Selection of a crystal by bulk modulus from crystals of space group P4/nmm that contain fluorine

We sought, among 12 crystals of space group P4/nmm that contain fluorine, a crystal with a bulk modulus of 45 GPa to within 1 GPa. Candidates were calculated one after another with PET-OMAD-S using UPET. For each candidate, the mean nearest-neighbour distance is already available from earlier calculations and is given in the table below.

<table>
<tr><th>candidate</th><th>mean nearest-neighbour distance (Å)</th></tr>
<tr><td>CaZnSbF</td><td>2.5358</td></tr>
<tr><td>SrAgTeF</td><td>2.6852</td></tr>
<tr><td>BaZnAsF</td><td>2.5926</td></tr>
<tr><td>BaCuSF</td><td>2.4929</td></tr>
<tr><td>BaClF</td><td>2.8131</td></tr>
<tr><td>CaZnAsF</td><td>2.4414</td></tr>
<tr><td>PbClF</td><td>2.7036</td></tr>
<tr><td>BaAgTeF</td><td>2.7559</td></tr>
<tr><td>PbBrF</td><td>2.7495</td></tr>
<tr><td>SrZnAsF</td><td>2.5094</td></tr>
<tr><td>SrIF</td><td>2.7837</td></tr>
<tr><td>SrZnSbF</td><td>2.6040</td></tr>
</table>

The choice of candidates was guided by earlier results for crystals of space group P4/nmm that contain fluorine, in which a larger mean nearest-neighbour distance mostly goes with a lower bulk modulus.

We began with CaZnSbF, for which the bulk modulus is 51 GPa.

To lower the result, we selected a crystal with a larger mean nearest-neighbour distance: SrZnSbF, at 2.6040 Å. Its calculation yields 48 GPa.

Linear estimation from the two most recent results points to a mean nearest-neighbour distance of about 2.6722 Å. Among the remaining crystals, SrAgTeF, with 2.6852 Å, is closest and gave 51 GPa.

Contrary to the rule of thumb, the result for SrAgTeF moved away from the target, indicating that the mean nearest-neighbour distance is not the only factor. With the value above the target, the search moved to BaAgTeF, a crystal with a larger mean nearest-neighbour distance (2.7559 Å), which gives 45 GPa.

This agrees with the target of 45 GPa within the tolerance, so this crystal is the one sought, identified after four runs.